Finding the biaxial strain in the (110) plane that gives Al2NiRu (P4/mmm) the wanted Fermi velocity

Which biaxial strain in the (110) plane gives Al2NiRu (P4/mmm) a Fermi velocity of 5.368 ×10⁵ m/s, within 0.010 ×10⁵ m/s? Calculations with PBE in CP2K settle this. We take the structures from an earlier relaxation with PBEsol. We can run the calculations only at -2, -1, 0, +1 and +2 %.

At 0 %, the first calculation yields 5.302 ×10⁵ m/s. Since the value is too low and one point gives no direction, we add a run at +1 %, which yields 5.243 ×10⁵ m/s. A straight line through the last two runs reaches the target at about −1.1 %. The nearest available setting is −1 %, which gives 5.342 ×10⁵ m/s. We keep going the same way and try −2 %, which gives 5.370 ×10⁵ m/s. The result falls within the tolerance, and we stop after four runs. Interpolating between the runs, exactly 5.368 ×10⁵ m/s lies at about −1.93 %.